### Exercise: tuning the lattice parameter a of NaCl (rock salt) through the share of Na replaced by Li

The lattice parameter a of NaCl (rock salt) depends on the share of Na replaced by Li. We look for the share of Na replaced by Li at which it equals 5.20 Å, within 0.03 Å. All runs use PBE+D3(BJ) in CP2K. Only the settings 0, 25, 50, 75 and 100 % are available for the calculations.

We begin at 100 %. The result is 5.03 Å. A first result below the target at the outermost setting leaves only one direction open. The search therefore turns to 50 % and finds 5.35 Å.

We draw a straight line through the last two results. It meets the target near 73 %. We run at 75 %, the closest setting, and get 5.21 Å. The tolerance is met. The search took three runs.